Selecting among crystals that contain aluminium by mean nearest-neighbour distance

Out of 8 crystals that contain aluminium, one with a mean nearest-neighbour distance of 2.452 Å is wanted, within 0.010 Å. The mean nearest-neighbour distance of each candidate is calculated separately, with GFN1-xTB in tblite. The known mean atomic mass of all candidates is listed below.

| candidate | mean atomic mass (u) |
|---|---|
| AlB3N4 (P-43m) | 14.4 |
| AlGa3In4AsN7 (Pm) | 54.3 |
| Al7As3P4 (R3m) | 38.4 |
| Al2Ga3InAs4P2 (P1) | 61.6 |
| Al5GaAsP5 (Cm) | 36.2 |
| Al3SbAsP3 (Pmm2) | 46.3 |
| AlGa3SbAsP2 (Pmm2) | 61.8 |
| Al6As4PN (Pm) | 42.2 |

Since earlier results for crystals that contain aluminium mostly pair a higher mean atomic mass with a larger mean nearest-neighbour distance, the mean atomic mass of each candidate serves as a guide to its mean nearest-neighbour distance.

The first candidate is Al7As3P4, and its mean nearest-neighbour distance comes out at 2.387 Å. This is too low, so the next candidate has a higher mean atomic mass: Al6As4PN, whose mean atomic mass is 42.2 u. It gives 2.258 Å. For Al6As4PN, the value moved away from the target rather than toward it. The mean atomic mass is therefore not all that counts, and the search goes on. Since the value is too low, the next choice is AlGa3In4AsN7, with a higher mean atomic mass of 54.3 u. The result is 2.091 Å. Against expectation, AlGa3In4AsN7 lies further from the target. The mean atomic mass alone does not decide the outcome, so the search goes on. Since the value is too low, the next choice is AlGa3SbAsP2, with a higher mean atomic mass of 61.8 u. The result is 2.450 Å. With this result, the search for a crystal near 2.452 Å is complete.